Among 11 films with (110) faces that contain oxygen, a band gap of 4.1 eV (tolerance 0.2 eV) is sought. Each candidate is calculated in turn with PBEsol using Quantum ESPRESSO 7.5. From earlier calculations, the mean nearest-neighbour distance values are as follows.

\begin{tabular}{lrrr}
\hline
candidate & crystal structure & film & mean nearest-neighbour distance (Å) \\
\hline
ZnCdO2(110) & P4/mmm & 6.8 Å & 2.16 \\
Ti3S2O4(110) & – & 8 Å, S at the surface & 1.95 \\
NaAgO(110) & half-Heusler & 3.9 Å & 2.10 \\
SiO2(110) & C222\_1 & 4.4 Å & 1.63 \\
ZnBeO2(110) & I-42d & 6.0 Å & 1.66 \\
ZrHfO4(110) & I4\_1/a & 3.6 Å & 1.98 \\
SiGeO4(110) & C222\_1 & 14.9 Å & 1.65 \\
HfTiO4(110) & C2/m & 7.2 Å & 1.88 \\
TiO2(110) & P4\_2/mnm & 13.0 Å & 1.86 \\
LiInO2(110) & I4\_1/amd & 7.7 Å & 2.03 \\
Ba2MgSO6(110) & Fm-3m & 8.2 Å & 1.94 \\
\hline
\end{tabular}

The choice follows a trend seen in earlier results for films with (110) faces that contain oxygen: where the mean nearest-neighbour distance is larger, the band gap is mostly smaller. First calculated: ZnCdO2(110), at 0.0 eV. The result falls short of the target. Next is a crystal with a smaller mean nearest-neighbour distance, ZnBeO2(110) (1.66 Å), which gives 2.7 eV. This is too low, so the next candidate has a smaller mean nearest-neighbour distance: SiO2(110), with 1.63 Å. It gives 5.5 eV. Too high. The next choice is SiGeO4(110), whose mean nearest-neighbour distance is larger at 1.65 Å. It yields 4.2 eV. This crystal meets the criterion, so no further candidates are checked.